**Finding a target formation energy among crystals of space group R3 that contain silicon**

Search among 12 crystals of space group R3 that contain silicon for a formation energy of −0.40 eV/atom, tolerance 0.10 eV/atom. Each candidate run separately with LDA in SIESTA 5.4.2.

Mean atomic mass is already known for every candidate. Listed below.

<table>
<tr><th>candidate</th><th>mean atomic mass (u)</th></tr>
<tr><td>Ru4Si3Ge</td><td>70.1</td></tr>
<tr><td>Co6NiPdSi8</td><td>46.5</td></tr>
<tr><td>Cr2SiGeTe6</td><td>97.0</td></tr>
<tr><td>Co6NiPtSi8</td><td>52.0</td></tr>
<tr><td>Ti4Si3Ge</td><td>43.5</td></tr>
<tr><td>MgZnSi2O6</td><td>24.2</td></tr>
<tr><td>VCr3Si4</td><td>39.9</td></tr>
<tr><td>Ir4Si3Ge</td><td>115.7</td></tr>
<tr><td>Co4Si3Ge</td><td>49.1</td></tr>
<tr><td>Cd2SiGeO6</td><td>42.2</td></tr>
<tr><td>Ni4Si3Ge</td><td>49.0</td></tr>
<tr><td>Mg2SiGeO6</td><td>24.5</td></tr>
</table>

We pick using a trend seen before in crystals of space group R3 that contain silicon. Those with a higher mean atomic mass mostly have a higher formation energy. The trend is not assumed beyond crystals of space group R3 that contain silicon.

Started with Ti4Si3Ge. Got −0.58 eV/atom.

Under target, so higher mean atomic mass next. Candidate Ni4Si3Ge, mean atomic mass 49.0 u. Result: −0.43 eV/atom.

This crystal is the one we wanted. Search done after two runs.